**Search over biaxial strain in the (100) plane for a target density in WMo3Se3S5 (Cm)**

Objective: a density of 6.28 g/cm³ ± 0.01 g/cm³ for WMo3Se3S5 (Cm), reached by adjusting the biaxial strain in the (100) plane. Method: MACE-MPA-0+D3(BJ), run in MACE. The available settings are limited to 0, +0.8, +1.6 and +2.4 %, and no runs are possible in between.

Run 1 at 0 %: 6.43 g/cm³.

Status: the value is too high. It is known that stretching a crystal usually lowers its density. Setting +0.8 % lies on the side this indicates, and its result is 6.36 g/cm³.

The last two runs, joined by a straight line, point to roughly +1.71 %. Run at +1.6 %: 6.28 g/cm³.

This agrees with the target within tolerance, which ends the search.

For reference, the following table gives every run made so far, in chronological order.

```
strain (%)  density (g/cm³)
0                      6.43
0.8                    6.36
1.6                    6.28
```